## The volume per atom of Cu3AuSn4 (P-3m1) as a function of strain along [11-20] under uniaxial stress

At which strain along [11-20] under uniaxial stress does the volume per atom of Cu3AuSn4 (P-3m1) reach 19.652 Å³, within 0.005 Å³? I answer this question with calculations using r2SCAN in VASP 6.6.1. Calculations are available only at the following settings: -1, -0.5, 0, +0.5 and +1 %.

The run at -1 %, with which I began, gives 19.603 Å³. The search has so far produced a value that is too low. As stretching a crystal usually gives it more volume, the setting to try next is -0.5 %. Its result is 19.630 Å³. On a linear estimate from the last two runs, the target lies at about -0.09 %. The next run was therefore at 0 %, which is as close as the settings allow, and it gives 19.650 Å³. With this result inside the tolerance, no further runs are needed. The search took three runs.